At which strain along [0001] under uniaxial stress does the Fermi velocity of ZrMoN2 (P-6m2) come to 2.53 ×10⁵ m/s, within 0.01 ×10⁵ m/s? We answer this with LDA calculations in Elk. Before these calculations, all structures were relaxed with PBEsol. The workflow supports runs at -1.2, 0, +1.2 and +2.4 % and at no other settings.

The first run, at 0 %, gives 2.59 ×10⁵ m/s. The value is too high. With a single run we cannot yet tell the direction, so the next run is at −1.2 %, which gives 2.71 ×10⁵ m/s.

We moved away from the target with that step, so we turn around and try +2.4 %. The result there is 2.48 ×10⁵ m/s. From a straight line through the two latest points, the target should lie near +1.6 %. At +1.2 %, the nearest available setting, we get 2.53 ×10⁵ m/s. This meets the target of 2.53 ×10⁵ m/s within the tolerance, so no further runs are needed.